Setting the volume per atom of SrHfCuO4 (I4mm) by adjusting the pressure

I search for the pressure at which the volume per atom of SrHfCuO4 (I4mm) comes to 11.440 Å³, accepting a deviation of 0.030 Å³. Each run is a PBEsol calculation in VASP. For the calculations, I am limited to 0, 2.5, 5, 7.5 and 10 GPa.

I start at 5 GPa, which gives 11.771 Å³. With the value too high, I use the fact that pressure lowers the volume per atom and pick 10 GPa next. This gives 11.453 Å³. That is close enough to the target of 11.440 Å³, and I stop.